The thickness of a film with (11-20) faces at which the mean nearest-neighbour distance of ScCu2N2Cl (P-6m2) reaches 2.024 Å, within 0.002 Å, is determined from r2SCAN calculations performed with the unnamed plane-wave code. The accessible settings were limited to 4.8, 6.3, 7.9 and 9.5 Å, and no intermediate values were considered.

An initial run at 9.5 Å yields 2.029 Å. The value from the first run at an extreme setting was found to be too high, which left settings on one side only. 7.9 Å was taken next and gave 2.023 Å. The tolerance is therefore satisfied, and the search was completed after two runs.